Among 11 crystals that contain scandium, one with a refractive index of 2.06 (tolerance 0.04) is sought. Each candidate is calculated in turn with PBEsol in the unnamed plane-wave code. From earlier calculations, the candidates have the following band gaps.

| candidate | structure | band gap (eV) |
|---|---|---|
| BaCaScTaO6 | F-43m | 3.132 |
| LaScO3 | P-6m2 | 1.474 |
| ScI3O9 | P6_3 | 3.266 |
| Sc2GaIn2N5 | R-3m | 1.623 |
| ScInO3 | Cm | 2.407 |
| Sc3GaIn2N6 | C2/m | 1.730 |
| Sc2Ga2InN5 | C2/m | 1.897 |
| Sc2InF9 | Cmmm | 5.684 |
| ScBN2 | Pmc2_1 | 1.240 |
| CuScO2 | P6_3/mmc | 2.328 |
| ScInO3 | R3c | 2.845 |

The choice is guided by earlier results for crystals that contain scandium: a larger band gap mostly means a lower refractive index. ScInO3 (Cm) comes first and yields 2.18. Too high. Next is ScInO3 (R3c), whose band gap is larger (2.845 eV). Result: 2.20. The result for ScInO3 (R3c) moved away from the target, against the rule of thumb, so band gap is not all that counts. The search continues. To come down, the search turns to a larger band gap: BaCaScTaO6 (band gap 3.132 eV) yields 2.21. Against the rule of thumb, BaCaScTaO6 lands further from the target. Band gap alone does not decide, and the search goes on. To come down, the search turns to a larger band gap: ScI3O9 (band gap 3.266 eV) yields 2.08. This is the crystal sought. The search took four runs.